**Searching crystals with the spinel structure for a crystal with a chosen volume per atom**

One of 11 crystals with the spinel structure is wanted with a volume per atom of 27.7 Å³, within 0.7 Å³. Candidates are calculated one at a time with PBE, using VASP.

For every candidate, the mean atomic mass is known in advance and given in the following table.

```
candidate  mean atomic mass (u)
Mn2ZnTe4                   98.0
V2ZnSe4                    69.0
Lu2ZnS4                    77.7
La2CdS4                    74.1
In2CdO4                    58.0
Sm2NiSe4                   96.5
Li2CdCl4                   38.3
MgCu2O4                    30.8
ZnCo2S4                    44.5
Ga2CoO4                    37.5
Cr2FeO4                    32.0
```

The choice is guided by a trend seen in earlier results for crystals with the spinel structure: those with a higher mean atomic mass mostly have a larger volume per atom as well. The first candidate is Li2CdCl4, and its volume per atom comes out at 22.3 Å³. The value lies below the target. A higher mean atomic mass is needed, and In2CdO4, with 58.0 u, gives 14.5 Å³. In2CdO4 breaks the rule of thumb by moving away from the target, so more than the mean atomic mass must be at work. The search continues nonetheless. Being too low, the result points towards a higher mean atomic mass, so Mn2ZnTe4 is tried next. Its mean atomic mass is 98.0 u, and it yields 27.3 Å³. With that, the target of 27.7 Å³ is met within the tolerance, and the search has found its crystal after three runs.